## Searching crystals that contain bismuth for a target band gap

Among 13 crystals that contain bismuth, we seek one with a band gap of 0.77 eV within 0.10 eV. The calculations use LDA as implemented in FLEUR, one candidate at a time. The geometries come from an earlier relaxation with PBE+D3(BJ). The following table gives the known mean atomic mass for all candidates.

```
candidate,mean atomic mass (u)
YBiTeO2 (I4mm),91.50
LaBiS2O (P4/nmm),85.60
Bi4TeSe2S3 (Cm),121.76
InBiTeSe2 (R3m),121.87
NbBiTe4 (P-6m2),135.38
BiSbSe3 (R3m),113.53
TaBi2SbCl2 (P-6m2),131.93
Zn2HgBiP (P4mm),114.26
In2CuBi2 (I4mm),142.23
CdBiClO2 (P2_1/m),77.77
BiBr3 (P-31m),112.17
ScBiTe2Se (R3m),117.62
CdBi2 (I4/mmm),176.79
```

Previous results on crystals that contain bismuth indicate that the band gap is mostly smaller where the mean atomic mass is higher. The search relies on this trend. We compute Zn2HgBiP first and obtain 0.00 eV. This falls short of the target. The next candidate has a lower mean atomic mass. We choose YBiTeO2, with 91.50 u, which yields 0.80 eV. This lies within the tolerance, so this crystal is the one looked for.